At what strain along [001] under uniaxial stress does the mean nearest-neighbour distance of YSc4Al2N7 (Cm) reach 2.078 Å, within 0.001 Å? Calculations with r2SCAN in VASP are used to answer this. Calculations are available only at -3, -2, -1 and 0 %.

We start at 0 %, which gives 2.094 Å.
The value so far is too high. Since stretching a crystal usually moves its atoms apart, the next setting is -1 %, which gives 2.093 Å.
The last step went in the right direction but not far enough, so the next run is at -2 %. It gives 2.078 Å.
With this result inside the tolerance, the search is complete after three runs.